Crystals that contain scandium: selection of a candidate by band gap

Among 11 crystals that contain scandium, one with a band gap within 0.07 eV of 1.94 eV is sought. Calculations are performed with PBE in ABINIT for a single candidate at a time. For each candidate, the formation energy is available from earlier calculations. The values are as follows.

```json
[
  {"candidate": "YSc2InN4", "structure": "P4mm", "formation energy (eV/atom)": -1.2682},
  {"candidate": "Sc3AlN", "structure": "Pm-3m", "formation energy (eV/atom)": -1.0921},
  {"candidate": "ScCo4Si", "structure": "P-6m2", "formation energy (eV/atom)": -0.3393},
  {"candidate": "ScAlInN3", "structure": "P3m1", "formation energy (eV/atom)": -0.8363},
  {"candidate": "ScNbO4", "structure": "P-4m2", "formation energy (eV/atom)": -2.9180},
  {"candidate": "Y4Sc2GaInN8", "structure": "Pm", "formation energy (eV/atom)": -1.2340},
  {"candidate": "ScTaPd2Sn2", "structure": "R3m", "formation energy (eV/atom)": -0.5530},
  {"candidate": "Li2YScS4", "structure": "C2/m", "formation energy (eV/atom)": -1.8285},
  {"candidate": "Sc2GeTe2Se2", "structure": "I-4m2", "formation energy (eV/atom)": -0.9491},
  {"candidate": "Sc2AlBP4", "structure": "Pm", "formation energy (eV/atom)": -0.5769},
  {"candidate": "Y2ScAlN4", "structure": "Pmm2", "formation energy (eV/atom)": -1.4340}
]
```

Among crystals that contain scandium, a higher formation energy has in earlier results mostly gone with a smaller band gap, and the selection is guided accordingly. For Sc2AlBP4, the first candidate, the band gap comes out as 0.00 eV. The value is below the target. A lower formation energy is therefore sought, and ScNbO4 (−2.9180 eV/atom) is calculated next, giving 1.91 eV. Accordingly, this is the crystal sought, and the search is concluded.